**Tuning the volume per atom of Al5Ni2CuRu2 (P2/m) by strain along [001] under uniaxial stress**

For Al5Ni2CuRu2 (P2/m), the aim is a volume per atom of 12.523 Å³ within 0.009 Å³, reached by varying the strain along [001] under uniaxial stress. The runs use PBEsol in Quantum ESPRESSO 7.5. Calculations are available only at the settings -2.4, -1.2, 0, +1.2 and +2.4 %.

Starting at +1.2 %, the calculation returns 12.615 Å³.

The value obtained so far is too high. Since stretching a crystal usually gives it more volume, the next run uses -1.2 %, which gives 12.499 Å³.

The target falls between the values obtained at -1.2 % and +1.2 %. A run at 0 %, which lies between these settings, yields 12.545 Å³.

No setting in the available range achieves the target of 12.523 Å³ within the tolerance. The results for -1.2 % and 0 %, which are neighbours, lie on either side of it. The nearer of the two is 0 %, at 12.545 Å³, and a straight line through both results crosses the target at approximately -0.6 %.